## Searching crystals of four elements for a crystal with a target maximum atomic spin moment

Goal: a maximum atomic spin moment of 2.04 μB (tolerance 0.10 μB) among 13 crystals of four elements. Method: r2SCAN in Quantum ESPRESSO 7.5, one candidate per run. Structural relaxation was done separately, with PBE, before these runs.

Earlier calculations provide the density of states near the Fermi level for all candidates. I list them here.

| candidate | DOS within 0.2 eV of the Fermi level (states/eV per atom) |
|---|---|
| MnFe2CoB2 (Cm) | 0.51 |
| CoNiPtRu (Pmmm) | 0.44 |
| Fe3NiPdPt (Pmm2) | 0.55 |
| Na2CoNiO4 (P-3m1) | 0.79 |
| MnFe3Pd2Pt2 (P4mm) | 0.59 |
| K2FeCuH6 (P4/mmm) | 0.31 |
| Cu6PdRuN2 (P4/mmm) | 0.39 |
| K2FeAuH6 (P4/mmm) | 0.37 |
| FeCo3Ni3Pt (P4mm) | 0.81 |
| MnFeNiPt (Pmmm) | 0.46 |
| Mn6PdRuN2 (P4/mmm) | 0.73 |
| TiAlCoNi (P4mm) | 0.42 |
| NbAlCoNi (P4mm) | 0.58 |

To choose among the candidates, I rely on earlier results for crystals of four elements, which show that those with a higher density of states near the Fermi level mostly have a larger maximum atomic spin moment.

I started with K2FeAuH6 and obtained 2.23 μB.

To bring the value down, I picked K2FeCuH6, with a lower density of states near the Fermi level (0.31 states/eV per atom), and got 2.08 μB.

This is the crystal the search was meant to find, and no further candidates need checking.